To find a volume per atom of 26.26 Å³, within 0.80 Å³, among 10 crystals that contain rubidium, we evaluate the candidates one at a time with PBEsol in VASP.

We already know the mean atomic mass of every candidate and list it below.

| candidate | structure | mean atomic mass (u) |
|---|---|---|
| RbSeCF3 | P2_1/c | 38.9 |
| Rb6TeSe2 | Immm | 88.7 |
| Rb2K2ZnP2 | R3m | 53.8 |
| Rb2InAgBrCl5 | I4mm | 65.1 |
| RbLaMg2O4 | P4/mmm | 42.1 |
| RbKNiF6 | F-43m | 33.0 |
| RbCSN | Pbcm | 35.9 |
| Rb3LiO2 | Pn-3m | 49.2 |
| RbZnBr3 | P6_3/mmc | 78.1 |
| Rb2SnF6 | P-3m1 | 44.8 |

For crystals that contain rubidium, earlier results link a higher mean atomic mass to a larger volume per atom in most cases, and the search relies on this link. For the first candidate, Rb6TeSe2, the calculation gives 44.54 Å³. Too high, so we pick a crystal with a lower mean atomic mass. The choice is Rb2K2ZnP2, at 53.8 u, which gives 35.29 Å³. Since the value is too high, the search moves to RbKNiF6, whose mean atomic mass is lower at 33.0 u. Its result is 15.58 Å³. A straight line through the last two results puts the target at a mean atomic mass of about 44.3 u. Of the candidates left, Rb2SnF6 comes nearest with 44.8 u, and it gives 16.86 Å³. Since the value is too low, the search moves to Rb3LiO2, whose mean atomic mass is higher at 49.2 u. Its result is 22.26 Å³. After five runs, the search ends without a match. The results so far and the guiding rule place the wanted crystal at a mean atomic mass between 49.2 u and 53.8 u, yet none of the untried candidates falls in that range. The closest result belongs to Rb3LiO2, at 22.26 Å³.